The aim is to find the strain along [010] under uniaxial stress that gives Ti2W5 (C2/m) a mean nearest-neighbour distance of 2.7114 Å, to within 0.0007 Å. Runs with r2SCAN in VASP settle the question. Runs are available only at the following settings: -1.6, -0.8, 0, +0.8 and +1.6 %.

At +1.6 %, the starting point, the result is 2.7190 Å.

So far the result is too high. It is known that stretching a crystal usually moves its atoms apart, which points the search toward 0 %. That run gives 2.7116 Å.

This is close enough to 2.7114 Å, so no further runs are needed.